The aim is to find, among 12 crystals that contain niobium, one with a mean nearest-neighbour distance of 2.83 Å, give or take 0.03 Å. Candidates are calculated one by one with PBEsol in VASP 6.6.1. The table below gives the known mean atomic mass of each candidate.

```json
[
  {"candidate": "Ti2NbVO8", "structure": "Pmmm", "mean atomic mass (u)": 31},
  {"candidate": "TaNbVN3", "structure": "P3m1", "mean atomic mass (u)": 61},
  {"candidate": "Nb3MoN4", "structure": "Pmm2", "mean atomic mass (u)": 54},
  {"candidate": "ZrHfNbSe6", "structure": "P3m1", "mean atomic mass (u)": 93},
  {"candidate": "Sc2NbVAl4Sb4", "structure": "C222", "mean atomic mass (u)": 69},
  {"candidate": "Ba2TiNbSe6", "structure": "P-3m1", "mean atomic mass (u)": 89},
  {"candidate": "Ba2CaNb4PbO12", "structure": "I4/mmm", "mean atomic mass (u)": 54},
  {"candidate": "HfNb2Mo3N6", "structure": "P-62m", "mean atomic mass (u)": 61},
  {"candidate": "TiNbPb2O6", "structure": "Pmm2", "mean atomic mass (u)": 65},
  {"candidate": "Li2NbBiO6", "structure": "C2/m", "mean atomic mass (u)": 41},
  {"candidate": "Ta5Nb", "structure": "P-3m1", "mean atomic mass (u)": 166},
  {"candidate": "Hf2TiNbN4", "structure": "R3m", "mean atomic mass (u)": 69}
]
```

Previous results for crystals that contain niobium point to a simple pattern. Where the mean atomic mass is higher, the mean nearest-neighbour distance is mostly larger as well, and the search follows that.

First up is TiNbPb2O6, which gives 2.10 Å.

The result is below the target. Moving to a higher mean atomic mass, we try Ta5Nb (166 u), which gives 2.83 Å.

This is the crystal we were looking for, found after two runs.